Sought: a crystal among 12 magnesium vacancies in crystals that contain sulfur whose defect formation energy is 4.3 eV, within 0.1 eV. The defect formation energy is obtained with PBEsol in VASP 6.6.1, for one candidate at a time.

The following table lists the candidates together with their maximum shift of a host atom, taken from earlier calculations.

| candidate | crystal structure | defect | max. shift of a host atom (Å) |
|---|---|---|---|
| MgAg2SiS4 | I-4 | Mg vacancy, cell of 31 atoms | 0.2 |
| MgCdSeS | Pmm2 | Mg vacancy (site 1 of 3), cell of 23 atoms | 0.3 |
| Mg4CdS5 | R3m | Mg vacancy (site 2 of 4), cell of 29 atoms | 0.1 |
| Mg3ZnS3O | Amm2 | Mg vacancy (next to 2 O), cell of 31 atoms | 0.5 |
| Mg6Te4SeS | C2/m | Mg vacancy (site 1 of 2), cell of 35 atoms | 0.3 |
| MgAl2S4 | Pnma | Mg vacancy, cell of 27 atoms | 0.2 |
| Mg5ZnS6 | Cmmm | Mg vacancy (site 2 of 3), cell of 23 atoms | 0.1 |
| MgZnSeS | P3m1 | Mg vacancy, cell of 35 atoms | 0.3 |
| Mg3ZnS4 | Cmmm | Mg vacancy (site 2 of 2), cell of 31 atoms | 0.1 |
| Mg8SeS7 | P3m1 | Mg vacancy (site 8 of 8), cell of 47 atoms | 0.1 |
| Mg2SnPb3S6 | P3m1 | Mg vacancy (site 1 of 2), cell of 35 atoms | 0.3 |
| MgCd2S3 | P3m1 | Mg vacancy, cell of 23 atoms | 0.2 |

The choice was guided by earlier results for magnesium vacancies in crystals that contain sulfur, in which the defect formation energy is mostly lower where the maximum shift of a host atom is larger. The calculation for the first candidate, the Mg vacancy in Mg3ZnS4, yields 5.2 eV. A crystal with a larger maximum shift of a host atom is required, as the last value is too high. The Mg vacancy in MgAg2SiS4, whose maximum shift of a host atom is 0.2 Å, yields 4.3 eV. The target of 4.3 eV is matched within the tolerance by this crystal, and the search was closed after two runs.